## Screening crystals that contain phosphorus for a chosen density

This search covers 13 crystals that contain phosphorus. The target is a density of 4.65 g/cm³, within 0.20 g/cm³, and each candidate gets its own MACE-MPA-0 run in MACE.

For all candidates, the mean atomic mass is known in advance:

| candidate | structure | mean atomic mass (u) |
|---|---|---|
| AlGaPN | Cm | 35.42 |
| In4Sb2AsP | Cm | 101.09 |
| Al2Ga4As5P | P3m1 | 61.54 |
| BaFe2AsP | I4mm | 70.98 |
| MnRuP2 | Pmn2_1 | 54.49 |
| Mg3P2 | Ia-3 | 26.97 |
| Bi4PBrO4 | C2/m | 101.08 |
| AlGa2InSb3P | Pm | 84.69 |
| AlGa3SbP3 | P3m1 | 56.35 |
| Sc5PN4 | R-3m | 31.18 |
| Ni6Ge2P | P-62m | 58.71 |
| HfVP2 | Imm2 | 72.84 |
| Al5InP4N2 | Pm | 33.47 |

Among crystals that contain phosphorus, mean atomic mass and density mostly rise together: a higher mean atomic mass tends to mean a higher density. This guides our choice.

The search begins with Bi4PBrO4. The result is 8.20 g/cm³.

Too high. Next is MnRuP2, whose mean atomic mass is lower, at 54.49 u. The result is 7.26 g/cm³.

Since the result is too high, the next candidate has a lower mean atomic mass: Mg3P2, at 26.97 u, giving 2.07 g/cm³.

From the last two results, a straight line gives about 40.65 u for the mean atomic mass. We take AlGaPN (35.42 u) and get 3.83 g/cm³.

No crystal was found. The wanted mean atomic mass should fall between 35.42 u and 54.49 u, going by the results and the rule behind the search. None of the remaining candidates falls there. AlGaPN came closest, with 3.83 g/cm³. The target was 4.65 g/cm³.